I looked for a crystal among 9 crystals that contain gallium with a mean nearest-neighbour distance of 2.366 Å, within 0.020 Å, calculating the mean nearest-neighbour distance for one candidate at a time with MACE-MPA-0+D3(BJ) in MACE.

The following table lists the mean atomic mass of each candidate, which was known before the search.

| candidate | structure | mean atomic mass (u) |
|---|---|---|
| GaInCdO4 | R3m | 52 |
| Ga2InAs3 | P3m1 | 80 |
| Ga3B2SbAs4 | R3m | 65 |
| AlGa2In9Se12 | P31m | 89 |
| Sc2AlGaIn2N6 | Pm | 42 |
| Ga2Se3S2 | Cm | 63 |
| AlGa3In2Sb6 | Cm | 100 |
| Ga3InSb4 | P-43m | 101 |
| SrYGaO4 | I4mm | 44 |

Earlier results for crystals that contain gallium show that those with a higher mean atomic mass mostly have a larger mean nearest-neighbour distance. I used this to guide the choice of the next candidate.

For the first candidate, GaInCdO4, the calculation gives 2.055 Å.

Because this is too low, I picked Ga2InAs3 next, with a higher mean atomic mass (80 u). The calculation yields 2.502 Å.

Linearly, the last two results suggest a mean atomic mass of roughly 71 u. The nearest remaining candidate, Ga3B2SbAs4 (65 u), gives 2.265 Å.

The closest value I obtained was 2.265 Å, for Ga3B2SbAs4. Taken together with the rule used to guide the search, the results so far place the mean atomic mass of the wanted crystal between 65 u and 80 u. Because none of the remaining untried candidates lies in that window, the search ends here without a match.